Out of 12 crystals of two elements, one with a Drude plasma energy of 2.388 eV is wanted, within 0.100 eV. The Drude plasma energy of each candidate is calculated separately, with WC in FLEUR. Structural relaxation was done in advance with PBEsol, and these calculations start from the relaxed structures. The following table gives the Fermi velocity of the candidates, based on earlier calculations.

\begin{tabular}{lr}
\hline
candidate & mean Fermi velocity (×10⁵ m/s) \\
\hline
YSe (rock salt) & 8.491 \\
AlAg (R-3m) & 9.398 \\
LuAu (CsCl type) & 7.191 \\
TiSi (rock salt) & 3.499 \\
CuPd (CsCl type) & 3.748 \\
TiAl (P4/mmm) & 3.742 \\
TiRu (CsCl type) & 7.358 \\
MoP (WC type) & 6.259 \\
NbC (rock salt) & 8.231 \\
CuIr (P4/mmm) & 3.526 \\
LaTe (rock salt) & 6.478 \\
LaHg (CsCl type) & 3.532 \\
\hline
\end{tabular}

The selection is guided by a trend seen in earlier results for crystals of two elements: a higher Fermi velocity mostly comes with a higher Drude plasma energy.

Starting with YSe, the calculated Drude plasma energy is 6.502 eV.

This is too high, so the next candidate has a lower Fermi velocity: TiSi, whose Fermi velocity is 3.499 ×10⁵ m/s. It gives 2.416 eV.

The result lies within the tolerance, which makes this the crystal the search set out to find.